### Locating a wanted volume per atom among crystals that contain tin

For 8 crystals that contain tin I look for a volume per atom of 21.9 Å³, allowing 0.4 Å³. The volume per atom is calculated in the unnamed plane-wave code with r2SCAN, one candidate after another.

The table below gives the known mean atomic mass of all candidates.

```json
[
  {"candidate": "GeSnS4", "structure": "P-42_1m", "mean atomic mass (u)": 53.26},
  {"candidate": "Ge3SnSe4", "structure": "Pm-3m", "mean atomic mass (u)": 81.56},
  {"candidate": "HfW2SnS8", "structure": "C2/m", "mean atomic mass (u)": 76.78},
  {"candidate": "NiAuSn4", "structure": "P4/mmm", "mean atomic mass (u)": 121.75},
  {"candidate": "Sc2SnPbO6", "structure": "P4/mmm", "mean atomic mass (u)": 51.18},
  {"candidate": "Mg2GeSnO6", "structure": "C2/m", "mean atomic mass (u)": 33.59},
  {"candidate": "GeSnPb4", "structure": "P3m1", "mean atomic mass (u)": 170.02},
  {"candidate": "ZrNi4Sn", "structure": "F-43m", "mean atomic mass (u)": 74.12}
]
```

Earlier results for crystals that contain tin show that those with a higher mean atomic mass mostly have a larger volume per atom, and I use this to guide the choice. For Mg2GeSnO6, the first candidate, the result is 10.0 Å³. The result stays under the target, so the next candidate should have a higher mean atomic mass. For HfW2SnS8, with 76.78 u, I get 21.7 Å³. This crystal meets the target of 21.9 Å³, so the search ends here.